The aim was to find the biaxial strain in the (100) plane that brings the volume per atom of Zr3TiO8 (C222) to 14.093 Å³, within a tolerance of 0.010 Å³, on the basis of MACE-MPA-0 calculations carried out in MACE. Runs can be carried out only at -2.25, -1.5, -0.75 and 0 %, with no intermediate settings.

We began at 0 %, which yields 14.191 Å³. With the current value too high, the choice of the next setting follows from the fact that stretching a crystal usually gives it more volume. Accordingly, -1.5 % is calculated next and yields 14.003 Å³. From a straight line through the last two points, the target should lie at roughly -0.78 %. The run at -0.75 %, the nearest setting available, yields 14.099 Å³. This value is within the tolerance, so the search ends after three runs.